This section seeks the pressure that brings the volume per atom of CrWP2Cl2 (P-6m2) to 16.06 Å³, within 0.02 Å³. The calculations are done with rev-vdW-DF2 in VASP. Only the settings 0, 0.5, 1 and 1.5 GPa were available for the runs.

First, 1 GPa is tried, giving 16.01 Å³. It is known that pressure lowers the volume per atom. With the present value too low, the next run therefore uses 0.5 GPa, which yields 16.13 Å³. Between the neighbouring settings 0.5 GPa and 1 GPa, the results bracket the target of 16.06 Å³ without either falling inside the tolerance. The search therefore finds no suitable setting. Closest is 1 GPa, which gives 16.01 Å³, and a straight line between the two results meets the target at about 0.79 GPa.